Among 9 bromine-doped crystals that contain tellurium, a crystal with a maximum gap near the Fermi level of 0.253 eV, within 0.030 eV, was sought. Candidates were calculated one after another using PBEsol in GPAW. Values of distance to the site's neighbours for each candidate, taken from earlier calculations, were as follows.

```
candidate,crystal structure,defect,mean distance to neighbours (Å)
PbTe,rock salt,"Br-doped, cell of 32 atoms",3.2828
GaSb3Te2Se4,–,"Br-doped, sheet, cell of 20 atoms",3.0250
GeSb2Te3Se,–,"Br-doped, sheet, cell of 28 atoms",2.8879
GeTe,R3m,"Br-doped, cell of 32 atoms",3.0278
ZnTe,wurtzite,"Br-doped, cell of 36 atoms",2.7189
Zn2TeS,R3m,"Br-doped, cell of 28 atoms",2.6911
Li8TeS3,Pm-3m,"Br-doped, cell of 48 atoms",2.7283
MoTeS,–,"Br-doped, sheet, cell of 36 atoms",2.5935
Cu3TeS3Cl,R3m,"Br-doped, cell of 32 atoms",2.5623
```

In earlier results for bromine-doped crystals that contain tellurium, a smaller maximum gap near the Fermi level was mostly found where the distance to the site's neighbours was larger. This trend guided the search.

The first calculation, for Br-doped GeSb2Te3Se, gave 0.695 eV. To bring the value down toward the target, Br-doped GeTe was taken next for its larger distance to the site's neighbours of 3.0278 Å. The result was 0.248 eV. This crystal met the tolerance, and the search ended with it. In total, two runs were made.